The formation energy of Si3SnO8 (P2/m) is to be brought to −1.993 eV/atom, within 0.030 eV/atom, by choosing the share of Si replaced by Ge. Each run is a PBE calculation in the unnamed plane-wave code. The runs are restricted to 0, 33.3, 66.7 and 100 %, and no other settings are available.

The first run, at 100 %, gives −1.555 eV/atom. The first run, at the outermost setting, gave a value that is too high. With that, the search can only move in one direction. Next comes 66.7 %, with a result of −1.767 eV/atom. Linearly, the target would lie at about 31 %. The closest setting available is 33.3 %. It gives −1.991 eV/atom. The result agrees with the target of −1.993 eV/atom within the tolerance, so no further runs are needed.

For reference, all of the runs are set out below in the order in which they were made.

| share replaced (%) | formation energy (eV/atom) |
|---|---|
| 100 | −1.555 |
| 66.7 | −1.767 |
| 33.3 | −1.991 |